The question addressed here is the pressure needed for the density of CsLuC2O6 (C2/c) to reach 6.3 g/cm³ within 0.1 g/cm³. It is answered by MS2 calculations run in VASP. Calculations are available only at 0, 5, 10 and 20 GPa.

At 0 GPa, the starting point, the value is 4.7 g/cm³. So far the value is too low. It is known that pressure raises the density. The next run accordingly used 5 GPa and obtained 5.5 g/cm³.

A straight line through the previous two results crosses the target at about 10.0 GPa. Taking the nearest available setting, 10 GPa, yields 5.8 g/cm³. A linear estimate from the last two runs places the target near 18.3 GPa. The closest setting that can be used is 20 GPa, and it yields 6.3 g/cm³. With this result inside the tolerance, the search is complete.